Dependence of the electronic permittivity of SrTe (rock salt) on the biaxial strain in the (001) plane

This section determines the biaxial strain in the (001) plane that brings the electronic permittivity of SrTe (rock salt) to 6.14, to within 0.01, using PBEsol as implemented in VASP 6.6.1. Calculations are available only at the settings -1.5, 0, +1.5 and +3 %.

A first calculation at 0 % gives a value of 6.23. The value is above the target, and one result alone does not indicate the direction to go. A second run at +1.5 % gives 6.14. Since this value is within the tolerance of the target value, no further runs are needed.